The question is which strain along [001] under uniaxial stress gives CuO (P4_2/mmc) a mean nearest-neighbour distance of 1.9560 Å, allowing a deviation of 0.0007 Å. I answer it with VASP, at the PBE level. Calculations can be done at -1.2, 0, +1.2 and +2.4 % and at no other settings.

At +2.4 % the result is 1.9697 Å. The value so far is too high. Since stretching a crystal usually moves its atoms apart, I move to 0 %, which gives 1.9605 Å.

A straight line through the last two runs reaches the target at about -1.2 %. The nearest setting available is -1.2 %, which gives 1.9563 Å. With this value inside the tolerance, the search is complete after three runs.